## Tuning the density of MnFePt2 (Pmmm) by strain along [010] under uniaxial stress

We want to find the strain along [010] under uniaxial stress at which MnFePt2 (Pmmm) has a density of 15.379 g/cm³, to within 0.005 g/cm³. The calculations are done with PBEsol in VASP. Each run must use one of the settings -3, -2, -1 and 0 %. Other settings are not available.

We start at 0 % and obtain 15.302 g/cm³. Known from physics: stretching a crystal usually lowers its density. With the current value too low, the search moves to -2 % and obtains 15.377 g/cm³. This lies within the tolerance around the target of 15.379 g/cm³, so the search ends after two runs.